SiGe7 (P3m1): the biaxial strain in the (0001) plane that gives a chosen in-plane stress

At which biaxial strain in the (0001) plane does the in-plane stress of SiGe7 (P3m1) reach 1.135 GPa, within 0.200 GPa? Calculations with MACE-MPA-0 in MACE answer this. Calculations can be done at -1, -0.5, +0.5 and +1 % and at no other setting.

The search begins at +0.5 %, with a result of 0.840 GPa.
It is known that more stretching needs more tensile stress. With the current value too low, the search continues at +1 %, which yields 1.633 GPa.
The search ends without a setting within the tolerance. Between +0.5 % and +1 %, which are adjacent, the result crosses 1.135 GPa, and +0.5 % comes closest with 0.840 GPa. Interpolating linearly between them gives roughly +0.69 %.